**A wanted mean nearest-neighbour distance and where to find it among crystals of space group P4/nmm**

Our task is to find, among 8 crystals of space group P4/nmm, a crystal with a mean nearest-neighbour distance of 1.63 Å, within 0.04 Å. Each candidate is calculated in turn with MACE-MPA-0+D3(BJ), using MACE.

We already know the mean atomic mass of all the candidates, and it is given in the following table.

```
candidate    mean atomic mass (u)
ZnSe                           72
YBiS2O                         76
As2Se2O                        65
YInN2                          58
LaIO                           94
Na2GaH4ClO4                    18
Sb2S2O                         65
LiBeAs                         30
```

For crystals of space group P4/nmm, earlier results suggest that the mean atomic mass and the mean nearest-neighbour distance tend to rise together: a higher mean atomic mass mostly comes with a larger mean nearest-neighbour distance. This helps us choose among the candidates. The search opens with ZnSe, whose calculated mean nearest-neighbour distance is 2.52 Å. Since the result is too high, Na2GaH4ClO4 comes next. Its mean atomic mass of 18 u is lower. The calculation gives 1.40 Å. By a linear estimate from the last two results, the target should lie at a mean atomic mass of about 29 u. The candidate left that comes nearest is LiBeAs, with 30 u, and its result is 2.40 Å. So the search comes to an end without finding the crystal. If the guiding rule holds, its mean atomic mass ought to lie between 18 u and 30 u, and the results gathered so far agree with that, but no candidate we have not yet tried has a mean atomic mass in this range. The closest value we obtained was 1.40 Å, for Na2GaH4ClO4.